The aim is a work function of 4.22 eV for Cu3AgPt (R3m), within 0.01 eV, by changing the thickness of a film with (11-20) faces. Each setting was calculated with AM05, using SIESTA 5.4.2. The structures were not relaxed with the same method. That step had been done with PBE beforehand. One thing to be aware of is that the setting cannot be varied freely. Runs are possible at 4.1, 5.5, 6.8 and 8.2 Å and at no other values.

A first run at 5.5 Å gives 4.24 eV. Too high so far. To see which way the value moves, a second run was made at 6.8 Å, with the result 4.22 eV. Since this is within the tolerance, the search is finished, with two runs in total.